# Finding the biaxial strain in the (111) plane that gives ZnSe (zinc blende) a wanted in-plane stress

At which biaxial strain in the (111) plane does the in-plane stress of ZnSe (zinc blende) reach −1.3 GPa, within 0.3 GPa? We answer this with PET-OMat-S+D3(BJ) calculations in UPET. The choice is limited to -2, -1, +1 and +2 %, the only settings at which runs can be made.

Start with −2 %: the result is −2.7 GPa. The current value is too low. Since more stretching needs more tensile stress, we choose +1 %, and the result is 1.3 GPa. A straight line through the last two runs reaches the target at about −1.0 %. The nearest available setting is −1 %, which gives −1.3 GPa. This is within the tolerance, so the search stops here.